# Search over strain along [010] under uniaxial stress for a target density in LaHfNO2 (I2_12_12_1)

This record follows a search for the strain along [010] under uniaxial stress that brings the density of LaHfNO2 (I2_12_12_1) to 8.69 g/cm³, within 0.01 g/cm³. All runs used MACE-MPA-0 in MACE 0.3.16. Keep in mind that runs exist for -2, -1, 0, +1 and +2 % only.

Starting at 0 %, we obtain 8.63 g/cm³.

Given that the value is too low and that stretching a crystal usually lowers its density, the appropriate next setting is -2 %. It yields 8.69 g/cm³.

This is within the tolerance, so the search stops here.